**Selection of a crystal from crystals of space group P2_1 by its volume per atom**

Among 9 crystals of space group P2_1, a crystal with a volume per atom of 14.63 Å³, within 0.07 Å³, is sought. Calculations with PBE+U in VASP are carried out for one candidate after another. Below, the mean atomic mass, already known for every candidate, is listed.

| candidate | mean atomic mass (u) |
|---|---|
| SrLaMn3O7 | 41.94 |
| Sr2Al3NiO8 | 31.63 |
| MgCr3NiO8 | 28.23 |
| Ca2Fe2SiO7 | 27.66 |
| Ca2Al3NiO8 | 24.84 |
| CaLaV3O7 | 36.98 |
| Ba2Al3NiO8 | 38.74 |
| Ba2AlNiF9 | 40.87 |
| SrLaMn4O7 | 42.94 |

The choice was guided by earlier results for crystals of space group P2_1, in which the volume per atom is mostly larger where the mean atomic mass is higher.

1. First, Ba2AlNiF9 is calculated, giving a volume per atom of 14.47 Å³.
2. With the result too low, SrLaMn3O7 is taken next, as its mean atomic mass of 41.94 u is higher. It gives 14.62 Å³.

The target of 14.63 Å³ is matched within the tolerance by this crystal, and the search was closed after two runs.